A search by mean nearest-neighbour distance among crystals that contain gallium

Calculations with PET-MAD-S 1.6 in UPET, one candidate at a time, should find which of 13 crystals that contain gallium has a mean nearest-neighbour distance of 1.88 Å within 0.03 Å. We start from the mean atomic mass of each candidate, which the table gives:

| candidate | structure | mean atomic mass (u) |
|---|---|---|
| Ga2TeSe | P4/mbm | 87 |
| Al3GaO6 | R-3 | 25 |
| Al3GaO6 | R3 | 25 |
| LiGaMo2O8 | P-1 | 33 |
| Al3GaSb2AsP | Pm | 63 |
| GaIn2AsP2 | Cm | 73 |
| Al3GaSb3P | Cm | 68 |
| GaBPN | Pmn2_1 | 31 |
| Ga2InSbN2 | P3m1 | 67 |
| Ga2In3SbAsP3 | Pm | 77 |
| SrGaCu2 | R-3m | 71 |
| Ga6SbPS4 | C2/m | 58 |
| Y2ScGaN4 | R3m | 44 |

Earlier results for crystals that contain gallium show that those with a higher mean atomic mass mostly have a larger mean nearest-neighbour distance, and this guides the choice of the next candidate.

Starting with Ga2InSbN2, we find a mean nearest-neighbour distance of 2.12 Å.

The result lies above the target. We therefore turn to Y2ScGaN4, whose mean atomic mass of 44 u is lower, and obtain 2.30 Å.

Y2ScGaN4 does not follow the rule of thumb: its result lies further from the target, so more than the mean atomic mass matters. Since the value is too high, we choose Al3GaO6 (R-3), with a lower mean atomic mass of 25 u. The calculation gives 1.87 Å.

So the search ends here, with the crystal it looks for.